Search for a given minimum optical phonon frequency among crystals of space group Pm

Among 10 crystals of space group Pm, one is sought whose minimum optical phonon frequency equals 103 cm⁻¹, to within 2 cm⁻¹. Candidates are calculated one after another with MACE-MPA-0, using MACE.

Previous calculations have established the bulk modulus of each candidate, and these values are summarized in the table.

\begin{tabular}{lr}
\hline
candidate & bulk modulus (GPa) \\
\hline
NiCu3Ag2Sn2 & 93.4 \\
Al2Ga2SbP3 & 78.0 \\
TaNbVN3 & 321.7 \\
Ni3RuSi3Ge & 163.7 \\
NaLiSc2Hf4O12 & 150.6 \\
Co3Pd3Si2Ge & 180.8 \\
TiTaTe2Se2 & 19.4 \\
AlCu3Ag3Sn & 89.8 \\
Si5Ge5Sn2 & 72.1 \\
ZrHfSi2 & 153.1 \\
\hline
\end{tabular}

In crystals of space group Pm, a higher bulk modulus has usually been associated with a higher minimum optical phonon frequency. This observation, limited to crystals of space group Pm, guides the order in which candidates are examined.

Starting with NaLiSc2Hf4O12, the calculated minimum optical phonon frequency amounts to 66 cm⁻¹.

The value lies below the target. The next candidate is therefore TaNbVN3, with a higher bulk modulus of 321.7 GPa, and its calculation yields 102 cm⁻¹.

This crystal thus satisfies the condition of the search, which ends here.